Our question is this: which biaxial strain in the (001) plane brings the minimum direct gap of ScAlGaInO6 (Cm) to 3.03 eV, to within 0.03 eV? To find out, we run calculations with PBEsol in ABINIT 10.8.3. We can only run the calculations at the following settings: -1.2, 0, +1.2 and +2.4 %. Values in between are not available.

Our first run is at 0 %. It gives 2.87 eV. Since the value is too low and we do not yet know which way to go, we add a run at −1.2 %, which gives 3.04 eV. We have hit the target of 3.03 eV closely enough, so no more runs are needed. In total the search took two runs. Between the runs, the value should pass 3.03 eV at about −1.13 %, if we interpolate.